The aim is to find the strain along [100] under uniaxial stress at which W3MoS8 (Imm2) has a density of 6.921 g/cm³, to within 0.006 g/cm³. Calculations were performed with optB88-vdW using CP2K 2026.2. Calculations are available only at the following settings: -3, -2, -1 and 0 %.

The first run, at 0 %, gives 6.837 g/cm³. As stretching a crystal usually lowers its density, and the value obtained so far was too low, the search continued with −2 %. The result was 6.921 g/cm³. The result is close enough to 6.921 g/cm³, so no further runs are needed. The search took two runs.